The question to be answered is at which biaxial strain in the (010) plane the maximum zone-centre phonon frequency without LO shift of Al4SbAs2P (Pm) reaches 418.08 cm⁻¹, within 0.90 cm⁻¹. It is answered by calculations with PET-OMAD-S in UPET 0.3.1. Only a limited set of settings is available for the calculations, namely -2.25, -1.5, -0.75 and 0 %.

First, the calculation is carried out at −1.5 %. The result is 424.14 cm⁻¹. A value above the target is obtained, and a second point is needed to see the trend. At 0 %, the result is 410.77 cm⁻¹. The linear estimate from the last two runs is about −0.82 %. Since −0.75 % is the nearest available setting, it is chosen, and it gives 417.95 cm⁻¹. Since this lies within the tolerance, no further run is needed.